# Finding the pressure at which Zr2Pb4Sb2O13 (Imm2) reaches a chosen band gap

Using GPAW with GLLB-SC, several runs were made to find the pressure at which Zr2Pb4Sb2O13 (Imm2) has a band gap of 3.233 eV, allowing a difference of 0.006 eV. For the relaxation of the crystal structures, r2SCAN was used, a different method from the one behind these values. It should be kept in mind that runs are possible only at 0, 3, 6 and 9 GPa.

The first run, at 3 GPa, gives 3.309 eV. The result lies above the target, but with only one run it is not clear which way to move. A second run at 6 GPa gives 3.267 eV.

From the last two runs, a straight line would reach the target near 8.4 GPa. Since the nearest available setting is 9 GPa, the next run uses it and gives 3.229 eV. Since this lies within the tolerance, no further runs are needed.